YAlO3 (cubic perovskite): volume per atom as a function of pressure

Calculations with PBEsol, performed in GPAW 26.7.0, were used to establish at which pressure the volume per atom of YAlO3 (cubic perovskite) came to 9.886 Å³ within a tolerance of 0.020 Å³. Only the settings 0, 2.5, 5 and 7.5 GPa were accessible to the calculations.

The search began at 5 GPa, where the result was 9.773 Å³. The current value was too low, and because pressure lowers the volume per atom, the search turned to the side this implied. At 2.5 GPa the result was 9.879 Å³. This value satisfied the tolerance set for the target, and the search finished after two runs in total.